## Finding the biaxial strain in the (10-10) plane at which ScVC2 (R-3m) reaches a target volume per atom

The volume per atom of ScVC2 (R-3m) depends on the biaxial strain in the (10-10) plane. Using PET-OMat-S in UPET 0.3.1, we search for the setting that brings it to 10.539 Å³, within 0.040 Å³. Each run must use one of the following settings: -2.4, -1.2, 0, +1.2 and +2.4 %.

We begin at +1.2 % and obtain 10.732 Å³. It is known that stretching a crystal usually gives it more volume. With the present value too high, the search therefore continues with 0 %, and the result is 10.555 Å³. This agrees with the target of 10.539 Å³ within the tolerance, which concludes the search after two runs.